A target maximum zone-centre phonon frequency without LO shift among crystals of the CdI2 type

This record follows a search through 9 crystals of the CdI2 type for a maximum zone-centre phonon frequency without LO shift of 236.81 cm⁻¹, within 10.00 cm⁻¹. Each candidate is calculated in turn with PET-OMAD-S, using UPET. For all candidates the mean atomic mass is already known. It is listed here.

```
candidate  mean atomic mass (u)
Ag2O                         77
BaSi2                        64
Ag2Au                       138
Al2Ga                        41
IrRu2                       131
LiCu2                        45
In2Au                       142
SrSi2                        48
CaSi2                        32
```

The choice is guided by what earlier results show for crystals of the CdI2 type: where the mean atomic mass is higher, the maximum zone-centre phonon frequency without LO shift is mostly lower.

1. We start with SrSi2. Its maximum zone-centre phonon frequency without LO shift is 426.26 cm⁻¹.
2. Since the result exceeds the target, the next choice is IrRu2, whose mean atomic mass of 131 u is higher. It yields 235.12 cm⁻¹.

This crystal meets the target of 236.81 cm⁻¹, and the search stops after two runs.